The aim is to find the biaxial strain in the (0001) plane at which InSe (R3m) has a band gap of 1.55 eV, within 0.03 eV. Method: HSE06+D3(BJ) in VASP. The available settings are -3, -2, -1 and 0 %, and no others can be run.

Starting at 0 % gives 1.15 eV. Starting at the extreme setting left a value that is too low. Every remaining setting lies on one side. The next run uses −2 % and gives 1.56 eV. The result lies within the tolerance, so no further run is needed. By interpolation, 1.55 eV itself corresponds to about −1.95 %.